## Effective electron mass screening of crystals that contain sulfur against a target value

This section searches 11 crystals that contain sulfur for one with an effective electron mass of 0.332 mₑ within 0.010 mₑ. Each candidate's effective electron mass is calculated in turn with PBEsol+D3, using GPAW. Note on method: the structures were relaxed with r2SCAN+D3(BJ) ahead of, and independently of, the calculations reported here.

The candidates and their band gap, as obtained in earlier calculations, are tabulated below.

| candidate | band gap (eV) |
|---|---|
| Ga4In4Se7S (P3m1) | 0.458 |
| Ga7InSe7S (P3m1) | 0.810 |
| BiSBr (Pnma) | 1.872 |
| Ga4Se3S (P3m1) | 0.888 |
| Hg2SeS (P2_1/m) | 1.073 |
| HgS (Pnma) | 1.375 |
| In4SeS3 (P1) | 1.108 |
| Ga2TeS (R3m) | 0.594 |
| ZnPS3 (C2/m) | 1.965 |
| In4Se3S (P-6m2) | 0.402 |
| Al4Se3S (P3m1) | 1.113 |

In earlier work on crystals that contain sulfur, those with a larger band gap were mostly found to have a larger effective electron mass. Candidates are picked with this in mind. Starting with Ga7InSe7S gives an effective electron mass of 0.122 mₑ. Since the result is below the target, BiSBr is chosen next for its larger band gap of 1.872 eV. Its result is 0.387 mₑ. The result lies above the target. The next choice, HgS, has a smaller band gap of 1.375 eV and gives 0.332 mₑ. The result is within tolerance of the target, which identifies this as the crystal sought.